Among 13 crystals that contain nitrogen, is there one whose minimum optical phonon frequency comes to 83.9 cm⁻¹, within 5.0 cm⁻¹? The minimum optical phonon frequency of each candidate is worked out in turn, using SevenNet-l3i5+D3(BJ) in SevenNet 0.13.0. The bulk modulus of every candidate is known from earlier calculations and is listed here.

```
candidate    structure  bulk modulus (GPa)
Al5GaN6             R3              199.98
ScGaIn4N6           P3              136.33
KN3             P4/mmm               27.16
YGaIn4N6            P3              133.94
Ti2SN2          Cmc2_1               38.57
Sn3N4           P6_3/m              108.15
ScInN2            C2/m              191.64
Sc4InN5           R-3m              198.91
HfTiSi2N4O2         P1              101.25
ZrSi5N8           R-3m              270.07
YSc4N5            C2/m              192.82
Al5GaN6           P31m              200.15
Sc3AlIn2N6          Cm              200.90
```

Previous results for crystals that contain nitrogen suggest a useful rule: where the bulk modulus is higher, the minimum optical phonon frequency is mostly higher too. The search makes use of this.

The first candidate is ScGaIn4N6, with a minimum optical phonon frequency of 93.7 cm⁻¹. Too high, so we turn to a lower bulk modulus, choosing Sn3N4 (108.15 GPa), which gives 57.3 cm⁻¹. A straight line through the last two results puts the target at a bulk modulus of about 128.74 GPa. The nearest of the remaining candidates is YGaIn4N6, at 133.94 GPa, and it gives 91.9 cm⁻¹. So the search stops short. Taken together with the rule that has guided it, the results so far place the wanted bulk modulus between 108.15 GPa and 133.94 GPa, and not one of the candidates left to try lies there. Of everything calculated, YGaIn4N6 came nearest, with 91.9 cm⁻¹.